### Finding the strain along [001] under uniaxial stress that gives HfSi3Ge2N8 (Cm) a chosen minimum direct gap

This section describes a search: at which strain along [001] under uniaxial stress does the minimum direct gap of HfSi3Ge2N8 (Cm) come to 1.47 eV, within 0.01 eV? The calculations were done with PBEsol, using VASP. Keep in mind that calculations can be run only at 0, +0.8, +1.6 and +2.4 %, so the answer has to be one of these settings.

Our starting point is 0 %, which gives 1.51 eV.

Because the first run already sat at the end of the range and came out too high, every remaining setting lies on one side of it. We therefore continued with +0.8 % and obtained 1.47 eV. This meets the target of 1.47 eV within the tolerance, so no further runs are needed.